Search over share of C replaced by Ge for a target mean nearest-neighbour distance in SiC (zinc blende)

For SiC (zinc blende), we searched for the share of C replaced by Ge at which the mean nearest-neighbour distance equals 1.8996 Å to within 0.0300 Å, using PET-OMAD-S as implemented in UPET. The setting can take only the values 0, 25, 50, 75 and 100 %, and no other values were available for the calculations.

The first run, at 75 %, gives 2.1348 Å.

This lies above the target. To learn in which direction the value changes, a second run was made at 50 %, giving 2.0638 Å.

The last step helped but was not large enough. A run further on, at 0 %, gives 1.8870 Å.

This is within the tolerance of the target, and the search ends here.